## Locating a chosen band gap within crystals that contain cadmium

Among 15 crystals that contain cadmium, I searched for one whose band gap equals 2.049 eV to within 0.100 eV, using mBJ calculations in VASP, one candidate at a time. I took the geometries from a prior relaxation with r2SCAN.

For all candidates, the mean atomic mass is known beforehand. The values are listed below.

```
candidate            mean atomic mass (u)
LaScCdO4 (I4mm)                     51.47
ZnCdO2 (R3m)                        52.45
BeCdGe2As4 (I-4)                    70.80
YInCd2O5 (P6_3/mmc)                 56.50
ZnAl4CdSe8 (C2)                     65.53
In2CdSe4 (P-42m)                    93.99
CdSiP2 (I-42d)                      50.61
ZnCd3Si2Ge2O12 (P1)                 39.80
Cd4SiGeO8 (P2/m)                    48.45
Cd3SeS2 (R3)                        80.05
AlGaCdS4 (I-4)                      48.19
TiCd2SnO6 (R3)                      48.74
Cd2GePbAs4 (I-4)                   100.54
Zn3CdHg2Se6 (Cm)                    98.63
Cd2HgSeS2 (Imm2)                    94.75
```

Among crystals that contain cadmium, a higher mean atomic mass has mostly gone with a smaller band gap in earlier results, and I chose candidates accordingly. The band gap of ZnCdO2, the first candidate, is 1.684 eV. Because this is too low, I picked AlGaCdS4 next, with a lower mean atomic mass (48.19 u). The calculation yields 3.690 eV. From a linear estimate based on the last two results, the target corresponds to a mean atomic mass near 51.67 u. The closest remaining candidate is LaScCdO4, with 51.47 u. Its result is 1.827 eV. Since the result falls short of the target, the next candidate has a lower mean atomic mass. I took TiCd2SnO6 (48.74 u) and obtained 3.943 eV. Since the result exceeds the target, the next candidate has a higher mean atomic mass. I took CdSiP2 (50.61 u) and obtained 2.087 eV. With this result, the crystal meets the target value 2.049 eV, and no further candidates were needed.